The aim of this part was to find the biaxial strain in the (0001) plane at which the mean nearest-neighbour distance of Al4Se3S (P3m1) reached 2.431 Å, within 0.003 Å. To answer this, calculations were run with PBE+D3(BJ) in VASP 6.6.1. We were able to run the calculations at -3, -1.5, 0, +1.5 and +3 % and at no other settings.

A first run was made at 0 %. It gave 2.418 Å.

At this point the value was too low. From physics, stretching a crystal usually moves its atoms apart. Following this, +1.5 % was run next and gave 2.433 Å. The result was within the tolerance, and the search ended here after two runs.